We ask at which thickness of a film with (101) faces the density of states near the Fermi level of CuO (P4_2/mmc) reaches 0.600 states/eV per atom, within 0.003 states/eV per atom, and answer this with PW91 calculations in SIESTA. The crystal structures entering these calculations had been relaxed with PBE in a prior step. No settings other than 5.1, 7.7, 10.2 and 12.8 Å were considered in the runs.

At 10.2 Å, the initial run returns 0.609 states/eV per atom. Being above the target, this result calls for a second run to fix the direction. At 7.7 Å, the value is 0.701 states/eV per atom. Since the value moved in the wrong direction, we turn to 12.8 Å, on the opposite side, which gives 0.601 states/eV per atom. That result is close enough to the target, so no further runs are needed. In total the search took three runs.

All runs mentioned in this section appear in the table below, listed chronologically.

| thickness (Å) | DOS within 0.2 eV of the Fermi level (states/eV per atom) |
|---|---|
| 10.2 | 0.609 |
| 7.7 | 0.701 |
| 12.8 | 0.601 |